A maximum zone-centre phonon frequency without LO shift of 310.5 cm⁻¹ is wanted, within 20.0 cm⁻¹. The candidates are 11 crystals that contain mercury. Each is calculated in turn, with r2SCAN+D3(BJ) in the unnamed code. Values of volume per atom from earlier calculations are available for all candidates. They are shown here.

```
candidate,structure,volume per atom (Å³)
HgH3CSO3,C2/c,12.3
HgSe,P3_221,26.4
Hg3TeS2,I-4m2,28.5
MgHgBi,half-Heusler,27.8
Mg4Hg2Te3Se3,P3m1,30.1
Hg3SeS2,Imm2,26.7
HgO,C2/c,16.3
CdHgCl4,C2/m,25.3
HgO,Pnma,16.3
Cd4Hg2Te3Se3,P3m1,31.6
CdHg3O4,Pm,15.3
```

It has been found for crystals that contain mercury that, where the volume per atom is larger, the maximum zone-centre phonon frequency without LO shift is mostly lower. This guides the search.

1. The first choice is HgH3CSO3, with a result of 3178.1 cm⁻¹.
2. Too high a value is found. Next comes Cd4Hg2Te3Se3, whose volume per atom is larger, at 31.6 Å³. The result is 193.6 cm⁻¹.
3. A straight line through the last two results puts the target at a volume per atom of about 30.8 Å³. Of the crystals left, Mg4Hg2Te3Se3 comes nearest, with 30.1 Å³. It gives 311.1 cm⁻¹.

This crystal is accordingly the one looked for, and no further crystals are examined.